## Searching crystals of space group P2_1/c for a chosen maximum zone-centre phonon frequency without LO shift

Which of 13 crystals of space group P2_1/c has a maximum zone-centre phonon frequency without LO shift of 962.5 cm⁻¹, within 30.0 cm⁻¹? We calculate the maximum zone-centre phonon frequency without LO shift with SevenNet-0 in SevenNet, one candidate at a time.

Here are the candidates with their mean atomic mass, which is known in advance.

```
candidate   mean atomic mass (u)
Rb2SrCaBr6                    78
NbAlO4                        31
MgCoTe4                       99
ZrO2                          41
HfMoO4                        56
LuTaO4                        70
YTaO4                         56
TiO2                          27
Mg3N2O8                       18
MgPdTe4                      107
MgGeN2                        31
SrLa2SnO6                     58
NbRuO4                        43
```

Among crystals of space group P2_1/c, earlier results suggest that the maximum zone-centre phonon frequency without LO shift is mostly lower when the mean atomic mass is higher. The search makes use of this trend.

The search starts with YTaO4, which gives 827.3 cm⁻¹.

That is too low. Moving to a lower mean atomic mass, we take ZrO2, whose mean atomic mass is 41 u. Its result is 688.6 cm⁻¹.

Here the rule of thumb fails: the result for ZrO2 lies further from the target. Other things besides the mean atomic mass matter, and we go on. Since the result is below the target, we look for a lower mean atomic mass. Mg3N2O8, at 18 u, gives 977.6 cm⁻¹.

Since this is close enough to 962.5 cm⁻¹, we have found the crystal and stop here after three runs.